At what biaxial strain in the (100) plane does the strain normal to the plane of Cu3Ag3Sn2 (Pmm2) come to 0.98 %, give or take 0.20 %? This search answers the question with PET-MAD-S 1.6 calculations run in UPET 0.3.1. Runs are available at -1.5, -0.75, +0.75 and +1.5 % and at no other settings.

A first calculation at +0.75 % returns -0.72 %. The value obtained so far is too low. Since a crystal that is stretched in a plane usually gets thinner across it, the next run uses -1.5 %, which gives 1.76 %. From the last two results, a linear estimate places the target at roughly -0.79 %. The run at -0.75 %, the nearest available setting, yields 0.87 %. With this result inside the tolerance, we stop after three runs.